The target is a minimum direct gap of 2.486 eV for YAl2GaO6 (R32), with a tolerance of 0.030 eV. Runs with PBE in Quantum ESPRESSO 7.5 are made at different values of the biaxial strain in the (0001) plane until it is met. The accessible settings are limited to 0, +1, +2 and +3 %.

A first run at +3 % gives 2.243 eV. The opening run, at an outermost setting, returned a value below the target. All remaining candidates lie on one side of it. The search continues with +2 %, which gives 2.469 eV. This result is within the tolerance. No further run is needed.